The pressure is varied until the calculated volume per atom of Rb2S (antifluorite) comes within 0.4 Å³ of 36.3 Å³. All runs use AM05 in ABINIT. No settings other than 0, 1.5, 3 and 6 GPa are accessible to calculation.

The first run, at 6 GPa, gives 31.4 Å³. At this stage the result was too low. It is known that pressure lowers the volume per atom. Accordingly, the search moved to 1.5 GPa, where the calculated value was 36.5 Å³.

As this is within the tolerance of the target value, no further runs were made. The search required two runs. By interpolation between the calculated points, the setting for exactly 36.3 Å³ is about 1.68 GPa.